Films with (100) faces that contain arsenic: selection by electron affinity

This section searches 9 films with (100) faces that contain arsenic for a crystal with an electron affinity of 3.995 eV, allowing a deviation of 0.030 eV. Calculations with PBE in VASP are carried out for one candidate after another.

The table below lists the band gap of each candidate, taken from earlier calculations.

```
candidate         crystal structure   film  band gap (eV)
Al2Ga3As3P2(100)               Imm2  4.0 Å            1.9
Ga3BiAs2(100)                 I-4m2  8.5 Å            0.2
Ga5As2P3(100)                 I-4m2  4.0 Å            1.7
TiSnAs2Te2(100)                Imm2  3.6 Å            0.6
BAsO4(100)                      I-4  4.6 Å            2.7
Al2Ga3AsP4(100)                Imm2  3.9 Å            2.0
Al4GaAs5(100)                  Imm2  4.1 Å            1.9
Al3SbAs2(100)                 I-4m2  4.2 Å            1.4
Al2InAs2P(100)                 Imm2  6.1 Å            0.5
```

The choice is guided by earlier results for films with (100) faces that contain arsenic, in which a larger band gap was mostly accompanied by a smaller electron affinity.

1. The search begins with Al2Ga3As3P2(100), and the calculation gives 3.643 eV.
2. The value falls short of the target. The next choice is Al3SbAs2(100), which has a smaller band gap of 1.4 eV, and the calculation gives 3.682 eV.
3. The result lies below the target, so the search turns to TiSnAs2Te2(100), whose band gap of 0.6 eV is smaller. Its calculated value is 4.272 eV.

The interval from 0.6 eV to 1.4 eV is where, according to the results and the guiding rule, the band gap of the wanted crystal should lie. None of the candidates not yet computed falls inside it, and the search therefore ended without a result. Its closest approach was TiSnAs2Te2(100), at 4.272 eV.